**Tuning the density of Zr3Ti4NbSi8 (Pmm2) through the biaxial strain in the (010) plane**

For Zr3Ti4NbSi8 (Pmm2), we search for the biaxial strain in the (010) plane that gives a density of 4.943 g/cm³, within 0.005 g/cm³, using PBE as implemented in VASP. We compute this quantity only at 0, +0.8, +1.6 and +2.4 %.

The search begins at 0 %, which yields 5.050 g/cm³. The value so far is too high. Since stretching a crystal usually lowers its density, the next run uses +0.8 %, which gives 5.010 g/cm³. Drawing a straight line through the two latest results places the target at about +2.14 %. At the nearest setting, +2.4 %, we find 4.944 g/cm³. The result meets the tolerance, and no further runs are needed.